# Matching a target band gap among crystals that contain sulfur

Among 13 crystals that contain sulfur, one with a band gap of 1.8 eV, within 0.1 eV, was sought. Candidates were calculated one after another with TASK, using GPAW 26.7.0. Before these calculations, all structures had been relaxed with r2SCAN+D3(BJ). The candidates are listed below with their known mean atomic mass.

```
candidate,structure,mean atomic mass (u)
Bi4Te4SeS,P2/m,145.7
Bi2S3,Pnnm,102.8
Zr2TeSeS2,Pm,75.5
WSeS,P-3m1,98.3
ZrS2,CdI2 type,51.8
PtS2,CdI2 type,86.4
ZrHf2S6,P-31m,71.2
PtSn3S8,P-3m1,67.3
PtSnS4,P2/m,73.7
As2S3,P2_1/c,49.2
ZrSeS,P6_3mc,67.4
ZrSeS,P2/m,67.4
WSeS,P3m1,98.3
```

In earlier results for crystals that contain sulfur, those with a higher mean atomic mass tended to have a smaller band gap. Candidates were chosen with this in mind.

For the first candidate, ZrSeS (P2/m), the result was 1.2 eV.

A candidate with a lower mean atomic mass was needed because the result was too low. As2S3, with 49.2 u, gave 2.6 eV.

From the last two results, a straight line gave a mean atomic mass of about 59.6 u for the target. PtSn3S8, at 67.3 u, was the nearest remaining crystal and gave 1.8 eV.

With this result the crystal sought was found, and no further candidates were calculated.